## Matching a target elastic constant C13 among crystals that contain cadmium

This search looked for a crystal among 16 crystals that contain cadmium whose elastic constant C13 came to 55.98 GPa within 2.00 GPa, calculating each candidate in turn with PET-MAD-S 1.6 in UPET.

Earlier calculations had already given the volume per atom of every candidate. These values were as follows.

\begin{tabular}{lr}
\hline
candidate & volume per atom (Å³) \\
\hline
MgZn4Cd3Se8 (P3m1) & 25.39 \\
Al3Cd (P-6m2) & 17.57 \\
Rb2CdPbBr6 (P4/mmm) & 37.66 \\
RbYCdN2 (P-4m2) & 23.71 \\
Zn4CdS5 (R3m) & 20.66 \\
Li2CdSiS4 (I-42m) & 20.46 \\
CdSnSeS (P4/mmm) & 23.73 \\
CdAg4Sb2 (R-3m) & 21.77 \\
ZnCd2Te3 (I-4m2) & 32.84 \\
CdAu4 (R-3m) & 18.22 \\
MgCd2AsP (P3m1) & 21.53 \\
BaCd2Sb2 (P-3m1) & 32.70 \\
Li2CdSiSe4 (I-4) & 24.25 \\
CdPb3Te2Se2 (R3m) & 30.52 \\
MgCd4S5 (I-4) & 24.77 \\
CdZnS2 (R3m) & 22.36 \\
\hline
\end{tabular}

For crystals that contain cadmium, earlier results showed that the elastic constant C13 was mostly lower where the volume per atom was larger. The search made use of this.

Li2CdSiS4 was calculated first and gave 33.89 GPa.

The value lay below the target. Al3Cd, with a smaller volume per atom of 17.57 Å³, was calculated next and gave 55.14 GPa.

This was the crystal that had been looked for, and the search ended.